Calculations with BLYP in Quantum ESPRESSO are used to determine the pressure at which SrHfO3 (cubic perovskite) has a volume per atom of 14.15 Å³, within 0.05 Å³. Calculations are available only at 0, 3, 6 and 9 GPa, so the question can be answered only for these settings.

Starting at 0 GPa, the calculation returns 14.55 Å³. Given that pressure lowers the volume per atom, and that the present value is too high, the setting 3 GPa follows. Its result is 14.28 Å³. The last step moved in the right direction but not far enough. A run further on, at 6 GPa, gives 14.04 Å³. The target 14.15 Å³ falls between the results for 3 GPa and 6 GPa, which are adjacent settings. Both miss the tolerance. Closest: 6 GPa, at 14.04 Å³. A straight line between the two results crosses the target near 4.6 GPa.